### Search among crystals that contain sulfur for a target longitudinal speed of sound

Sought is the crystal among 9 crystals that contain sulfur with a longitudinal speed of sound of 3.604 km/s, within 0.100 km/s. The longitudinal speed of sound is calculated one candidate at a time with PET-OMat-S in UPET.

The candidates are listed with their known mean atomic mass.

```
candidate,mean atomic mass (u)
Zn2Cd3TeS4 (I-4m2),72.4
Mg2Zn2TeS3 (P3m1),50.4
ReW2S6O3 (Cmmm),66.2
Sn8Te4SeS3 (R-3m),102.2
Mg2ZnTe2S (P3m1),66.9
TaSN (P4/nmm),75.7
Hg3TeS2 (P3m1),132.2
MgCo4S6 (R-3),41.1
PtSn3Se4S4 (C2/m),82.9
```

Among crystals that contain sulfur, a higher mean atomic mass has mostly been found together with a lower longitudinal speed of sound in earlier calculations, and the search is guided accordingly.

The first candidate is Mg2ZnTe2S, with a longitudinal speed of sound of 3.868 km/s. Too high. A higher mean atomic mass is chosen next, that of TaSN (75.7 u), which yields 5.674 km/s. The value for TaSN departs from the target despite the rule of thumb, indicating that the mean atomic mass is not decisive by itself. The search proceeds. Since the value is too high, Sn8Te4SeS3 is calculated next for its higher mean atomic mass of 102.2 u. The result is 3.561 km/s. This matches 3.604 km/s within the tolerance, so the search is concluded with this crystal.